This entry tracks a search for the biaxial strain in the (100) plane that brings the maximum zone-centre phonon frequency without LO shift of LiH2ClO (Cmcm) to 3390.98 cm⁻¹, within 0.90 cm⁻¹, using PBE calculations in the unnamed code. Bear in mind that we can only look at -0.75, 0, +0.75 and +1.5 %, since those are the settings for which runs can be done here.

At 0 %, the starting point, the result is 3380.31 cm⁻¹. The result lies below the target. To learn which way to move, a second run was made at +1.5 %, and it gives 3391.19 cm⁻¹. That is close enough to the target of 3390.98 cm⁻¹, and the search ends. To hit 3390.98 cm⁻¹ exactly, interpolation between the runs suggests a setting of about +1.471 %.